Setting the mean nearest-neighbour distance of Zn2Cd2HgS5 (R3m) by adjusting the biaxial strain in the (0001) plane

Using LAMMPS 22 Jul 2025 at the Stillinger-Weber level, I search for the biaxial strain in the (0001) plane that brings the mean nearest-neighbour distance of Zn2Cd2HgS5 (R3m) to 2.420 Å, with a tolerance of 0.001 Å. For this question I was limited to 0, +1, +2 and +3 %.

My first run, at 0 %, gives 2.412 Å.

At this point my result was too low. It is known that stretching a crystal usually moves its atoms apart, so the next setting I chose was +1 %, and it yielded 2.420 Å. The result agrees with 2.420 Å within the tolerance, which concluded the search. In total I made two runs.